# Screening crystals of space group Pm for a target shear modulus

Aim: find which of 10 crystals of space group Pm has a shear modulus of 11.88 GPa, within 2.00 GPa. The shear modulus is calculated with PET-OMat-S in UPET 0.3.1, one candidate at a time.

Table: mean nearest-neighbour distance for each candidate, from earlier calculations.

| candidate | mean nearest-neighbour distance (Å) |
|---|---|
| BeGeAsP | 2.26 |
| Ni6PtIrSi8 | 2.32 |
| HfTi2MoSi4 | 2.50 |
| InCuAg4Sn2 | 2.82 |
| MgZn3Te2SeS | 2.50 |
| Al5GaAs5P | 2.45 |
| Mn3NiSb3As5 | 2.43 |
| Al2GaInSb4 | 2.71 |
| Zn2Cd2Hg2Se3S3 | 2.52 |
| CoNi2PtSi2Ge2 | 2.34 |

The choice uses a trend seen before in crystals of space group Pm. Crystals of this kind with a larger mean nearest-neighbour distance mostly have a lower shear modulus.

The search starts with Mn3NiSb3As5. Result: 57.78 GPa.

This is too high. The next choice is Al2GaInSb4, whose mean nearest-neighbour distance is larger, at 2.71 Å. It gives 23.91 GPa.

A straight line through the last two results puts the target at a mean nearest-neighbour distance of about 2.81 Å. Of the candidates left, InCuAg4Sn2 comes nearest with 2.82 Å, and it gives 12.75 GPa.

It meets the target of 11.88 GPa within the tolerance. The search stops after three runs.